Using HSE06 in VASP 6.6.1, I searched 11 crystals that contain silicon for a band gap of 7.91 eV, within 0.20 eV, one calculation at a time. The atomic positions and cells had been relaxed with r2SCAN before I ran these calculations. Each candidate's mean atomic mass was available before the search:

```json
[
  {"candidate": "ZrSiGe2O6 (Pmm2)", "mean atomic mass (u)": 36.06},
  {"candidate": "Si3Ge3SnC (P3m1)", "mean atomic mass (u)": 54.11},
  {"candidate": "CdSiAs2 (I-42d)", "mean atomic mass (u)": 72.58},
  {"candidate": "HfSiO4 (R-3m)", "mean atomic mass (u)": 45.10},
  {"candidate": "SiGe6O8 (F-43m)", "mean atomic mass (u)": 39.46},
  {"candidate": "SiO2 (Pbca)", "mean atomic mass (u)": 20.03},
  {"candidate": "ScGaSiGeO7 (P1)", "mean atomic mass (u)": 29.76},
  {"candidate": "SiSnAs2 (I-42d)", "mean atomic mass (u)": 74.16},
  {"candidate": "Mg3ZnSiSnO8 (R3m)", "mean atomic mass (u)": 29.51},
  {"candidate": "Hf3Si3N8 (P-6)", "mean atomic mass (u)": 52.27},
  {"candidate": "Li2HgSiTe4 (I-42m)", "mean atomic mass (u)": 94.12}
]
```

To pick the next candidate, I leaned on a pattern seen in earlier results for crystals that contain silicon: where the mean atomic mass is higher, the band gap is mostly smaller.

First up is Hf3Si3N8, with a band gap of 3.53 eV.

The result is below the target, so I picked Mg3ZnSiSnO8, whose mean atomic mass is lower at 29.51 u. It gives 4.19 eV.

That is too low, so next comes a crystal with a lower mean atomic mass: SiO2, with 20.03 u. It gives 8.02 eV.

That meets the target of 7.91 eV, so this crystal is the one.